We calculate the transverse speed of sound of 8 crystals of four elements one after the other with PET-OMAD-S in UPET 0.3.1, until a value lies within 0.090 km/s of 3.794 km/s. The candidates and their volumes per atom, as obtained in earlier calculations, are as follows.

| candidate | volume per atom (Å³) |
|---|---|
| GaAuSnS4 (I-4) | 22.920 |
| Mg4AgAu3Sb4 (P-43m) | 22.464 |
| Al2Ga2SbN3 (Pm) | 15.352 |
| SrW2PbO8 (I-4) | 14.638 |
| CuAgPdBi (P3m1) | 18.398 |
| Sc3AlInN5 (Cm) | 10.887 |
| Zn3CdSe3S (R3m) | 22.891 |
| AlGa2In3As6 (P31m) | 25.489 |

Within crystals of four elements, earlier results link a larger volume per atom to a lower transverse speed of sound in most cases. Candidates are chosen with this in mind.

First, Mg4AgAu3Sb4 is calculated. Its transverse speed of sound is 1.605 km/s. That is too low, so a crystal with a smaller volume per atom comes next: Sc3AlInN5, with a volume per atom of 10.887 Å³. It gives 4.963 km/s. A straight line through the last two results puts the target at a volume per atom of about 14.917 Å³. Of the remaining crystals, SrW2PbO8 comes nearest (14.638 Å³) and gives 1.880 km/s. No untried candidate has a volume per atom between 10.887 Å³ and 14.638 Å³, the range that the results and the search rule point to. The search therefore ends without a result after three runs. The closest computed value was Sc3AlInN5's, 4.963 km/s.